### Net spin moment per atom of HoN (rock salt) as a function of share of Ho replaced by Y

We search for the share of Ho replaced by Y that brings the net spin moment per atom of HoN (rock salt) to 0.54 μB within 0.08 μB, using PBEsol in the unnamed plane-wave code. We can run calculations only at 0, 25, 50 and 75 %.

The search begins at 50 %, which gives 1.01 μB. The value exceeds the target. A single run gives no direction, so we try 0 % next and get 2.00 μB. The linear estimate from the last two runs puts the target near 74 %. We run the closest setting, 75 %, and get 0.50 μB. That result meets the tolerance, and the search ends after three runs.